The question here concerns Al2B3P5 (Cm): for what share of P replaced by As is its lattice parameter a equal to 12.009 Å, within 0.020 Å? I address it with PBEsol, as implemented in GPAW. The available data are limited to the settings 0, 40, 60, 80 and 100 %.

I started the search at 40 %, where the value comes out as 11.836 Å. The value is below the target, and a single run does not show which way to go. A second calculation at 60 % gives 11.997 Å. This meets the target of 12.009 Å within the tolerance, which concludes the search.